Among 11 crystals of space group P-6m2, we seek one with a maximum zone-centre phonon frequency without LO shift of 1900.7 cm⁻¹ within 50.0 cm⁻¹. The calculations use SevenNet-0+D3(BJ) as implemented in SevenNet 0.13.0, one candidate at a time.

Known values of the mean nearest-neighbour distance, from earlier calculations, are listed for each candidate in the table.

| candidate | mean nearest-neighbour distance (Å) |
|---|---|
| GaInSeS | 2.52 |
| Al2GaInO6 | 1.98 |
| RbCdHCO3 | 1.69 |
| ScNbAs2 | 2.62 |
| CdAgHCO3 | 1.63 |
| SnSiO4 | 1.69 |
| GaTlBi2O6 | 2.13 |
| InTe | 2.83 |
| GaInTe2 | 2.69 |
| Al2SeS | 2.37 |
| GaInSe2 | 2.56 |

In earlier results for crystals of space group P-6m2, a larger mean nearest-neighbour distance usually accompanies a lower maximum zone-centre phonon frequency without LO shift. Candidates are chosen with this in mind.

1. ScNbAs2 is calculated first. The result is 239.0 cm⁻¹.
2. The result is too low. We therefore pick a crystal with a smaller mean nearest-neighbour distance: CdAgHCO3, at 1.63 Å. It gives 1922.2 cm⁻¹.

This lies within the tolerance, so this crystal is the one looked for.